## Control of the volume per atom of PdPt3Te4 (Cm) by way of the biaxial strain in the (010) plane

The aim is to find the biaxial strain in the (010) plane at which PdPt3Te4 (Cm) has a volume per atom of 22.334 Å³, to within 0.030 Å³. Each run uses LDA in SIESTA. Results can be obtained at -1, 0, +1 and +2 %, but not at intermediate settings.

Run one is made at −1 % and gives 21.890 Å³. The value so far is too low. Since stretching a crystal usually gives it more volume, the next setting is 0 %. It gives 22.124 Å³. A linear estimate from the last two results puts the target near +0.9 %. The closest setting available, +1 %, gives 22.353 Å³. This meets the tolerance. The search is complete.